The target is a lattice parameter c of 5.4949 Å for MgCrPBr (Pmm2), to within 0.0300 Å. Runs with PBEsol in VASP at different values of the share of Br replaced by Cl are used to locate it. The calculations are restricted to the following settings: 0, 25, 50, 75 and 100 %.

Starting at 0 %, we obtain 5.8389 Å.

Since the value from the first run is too high and that run already used the end of the range, every remaining candidate lies on one side. The next candidate, 50 %, gives 5.6355 Å.

A straight line through the last two runs reaches the target at about 85 %. The nearest available setting is 75 %, which gives 5.5021 Å.

Since this matches the target of 5.4949 Å within the tolerance, no further runs are needed.